The question is this. At what pressure does the volume per atom of HfGeO4 (P-4m2) reach 10.624 Å³, within 0.050 Å³? We answer it with PBE calculations in the unnamed code. We can only run the calculations at 0, 4, 8 and 16 GPa.

We start at 0 GPa. The result is 10.936 Å³.

The result so far is too high. Physics gives a guide here: pressure lowers the volume per atom. Following it, we choose 8 GPa and obtain 10.402 Å³.

From the last two runs, a linear estimate gives roughly 4.7 GPa. The closest setting we can use is 4 GPa. There the value is 10.645 Å³.

That lies within the tolerance. The search is complete after three runs.